For TiSiC2 (R3m), we need the biaxial strain in the (0001) plane at which its elastic constant C33 comes to 385.7 GPa within 2.0 GPa. We find it with PBEsol runs in Quantum ESPRESSO. Runs can only be done at -0.75, 0, +0.75 and +1.5 %.

A first run at 0 % returns 373.9 GPa.

That is too low, and one run does not show which way to go, so a second run follows at +1.5 %. It gives 348.8 GPa.

From a straight line through the two latest results, the target should lie near −0.71 %. The closest setting, −0.75 %, gives 386.6 GPa.

That is close enough to the target of 385.7 GPa, and the search stops here.